We look for a band gap of 3.710 eV, within 0.100 eV, among 13 crystals that contain magnesium. Each candidate gets its own optB88-vdW calculation in VASP.

The table lists the mean atomic mass of each candidate, which is already known:

| candidate | structure | mean atomic mass (u) |
|---|---|---|
| MgGeO3 | Cmcm | 28.99 |
| MgZn3O4 | P4/mmm | 35.56 |
| MgTiO3 | R3c | 24.03 |
| MgZn2 | cubic Laves | 51.69 |
| MgPd | CsCl type | 65.36 |
| MgAg | CsCl type | 66.09 |
| MgAs2O6 | C2/m | 30.02 |
| MgCdTe2 | P-4m2 | 97.98 |
| MgPb3 | Cu3Au type | 161.48 |
| MgO2 | Pa-3 | 18.77 |
| KMg9Co2 | P6/mmm | 31.31 |
| CaMg3 | Fm-3m | 28.25 |
| MgSb2O6 | C2/m | 40.42 |

Earlier work on crystals that contain magnesium links mean atomic mass to band gap. A higher mean atomic mass mostly comes with a smaller band gap. The choice of candidates follows this.

1. The first candidate is MgSb2O6. Its band gap comes out at 1.107 eV.
2. This is too low. The next candidate should have a lower mean atomic mass. MgO2, at 18.77 u, gives 3.775 eV.

Its result meets the target of 3.710 eV. This crystal is the answer.